# Choosing the biaxial strain in the (0001) plane for a desired volume per atom in ZnAlInO4 (R3m)

Using SevenNet-0 as run in SevenNet, calculations are performed for ZnAlInO4 (R3m) at several values of the biaxial strain in the (0001) plane until its volume per atom lies within 0.020 Å³ of 11.545 Å³. It should be kept in mind that the runs are restricted to the settings -1, 0, +1 and +2 %.

Starting at +2 %, the calculation returns 11.900 Å³. So far the value is too high. Since stretching a crystal usually gives it more volume, the next setting should lie on the side that corrects this, and 0 % was chosen. It gave 11.658 Å³. A straight line through the last two results reaches the target at about -0.9 %. The nearest available setting is -1 %, which gives 11.532 Å³. The value now agrees with the target of 11.545 Å³ within the tolerance, and the search is complete after three runs.